To find the share of As replaced by Sb at which BaPd2As2 (P4/mmm) attains a lattice parameter a of 4.344 Å, within 0.002 Å, we performed a series of PET-MAD-S 1.6 calculations with UPET 0.3.1. Since runs are possible only at 0, 8.33, 12.5 and 25 %, the answer is restricted to these values.

We began at 25 %, where the calculation yields 4.374 Å. With the first run at the edge of the range giving too high a value, the search could continue in one direction only, and the run at 12.5 % then gave 4.352 Å.

From a linear estimate through the previous two runs, the target should lie at about 8.0 %. The closest setting that can be used is 8.33 %, and it gives 4.344 Å. This value lies within the tolerance, so the search was complete after three runs.